Finding the share of Si replaced by Sn that gives Si3Ge3N8 (P-6) a chosen band gap

This section looks for the share of Si replaced by Sn that gives Si3Ge3N8 (P-6) a band gap of 0.76 eV, allowing a tolerance of 0.10 eV. The calculations were carried out with PBEsol in the unnamed code. Only a fixed set of settings was available for the calculations, namely 0, 33.3, 66.7 and 100 %, so the answer has to be one of these.

The search began with a run at 33.3 %, giving 2.15 eV. The result is too high, and a second point is needed to know which way to go. At 0 % the value is 3.15 eV. The last two runs, joined by a straight line, point to about 80 %. At 66.7 %, the closest setting to that, the value is 1.39 eV. A linear estimate based on the last two runs gives about 91 %. The nearest available setting is 100 %, and there the result is 0.74 eV. The result is within the tolerance of the target, so the search finished after four runs.